Selecting among crystals of space group P4_2/nmc that contain oxygen by their band gap

Which of 8 crystals of space group P4_2/nmc that contain oxygen has a band gap of 5.2 eV, within 0.1 eV? The band gap was calculated for one candidate at a time with PBEsol in CP2K.

Values of the volume per atom from earlier calculations are available for all candidates and are shown in the table.

| candidate | volume per atom (Å³) |
|---|---|
| TiO2 | 9.721 |
| RbClO4 | 17.823 |
| CsClO4 | 20.346 |
| NaClO4 | 14.338 |
| ZrO2 | 11.196 |
| LiClO4 | 13.963 |
| HfO2 | 10.701 |
| KClO4 | 16.248 |

In earlier results for crystals of space group P4_2/nmc that contain oxygen, crystals with a larger volume per atom have mostly shown a larger band gap. This observation is used to choose among the candidates. The value obtained for KClO4, the starting candidate, is 5.0 eV. To raise the result, a candidate with a larger volume per atom is needed. RbClO4, at 17.823 Å³, gives 5.0 eV. The next candidate is CsClO4, selected for its larger volume per atom of 20.346 Å³, since the previous value was too low. Its result is 5.2 eV. This crystal meets the target within the tolerance and is the one sought.